The aim is to find the biaxial strain in the (001) plane at which the volume per atom of EuBi3 (P4/mmm) reaches 29.949 Å³, to within 0.020 Å³. This is answered with PBEsol calculations in the unnamed plane-wave code. Runs may be carried out at -1.5, -0.75, 0, +0.75 and +1.5 %, and at no other settings.

At +1.5 %, the starting point, the result is 30.004 Å³. It is known that stretching a crystal usually gives it more volume. With the present value too high, the search therefore moves to +0.75 %, which returns 29.906 Å³. Between the adjacent settings +0.75 % and +1.5 % the result crosses 29.949 Å³, but neither result is within tolerance, so no available setting qualifies. The closest is +0.75 % (29.906 Å³). Interpolating linearly between them gives an estimate of about +1.08 %.